Finding a crystal with a chosen density among crystals of space group Pmm2 that contain phosphorus

Among 9 crystals of space group Pmm2 that contain phosphorus, we search for one whose density is 3.09 g/cm³ within 0.10 g/cm³. The candidates are calculated one by one with PBEsol, using Quantum ESPRESSO.

Each candidate's mean atomic mass is already available and is shown in the table.

```
candidate   mean atomic mass (u)
RbTiCuPN                   48.37
Al2In2As3P                 67.42
Al2B4AsP5                  27.25
AlGaIn2P4                  56.28
Al3BAs2P2                  37.94
Al3InAsP3                  45.45
Mg2CdAsP                   53.38
CoPdAsP                    67.81
AgAsPI                     85.17
```

In crystals of space group Pmm2 that contain phosphorus, as earlier results show, the density is mostly higher when the mean atomic mass is higher. This served as our guide in the search.

1. First we calculate RbTiCuPN and obtain 4.03 g/cm³.
2. To bring the value down, we take Al3BAs2P2, which has a lower mean atomic mass (37.94 u). This gives 3.28 g/cm³.
3. The result is above the target. We therefore pick Al2B4AsP5, whose mean atomic mass is lower at 27.25 u, and obtain 3.12 g/cm³.

This is within the tolerance of the target value, so this crystal is the one we wanted and no further candidates need to be checked.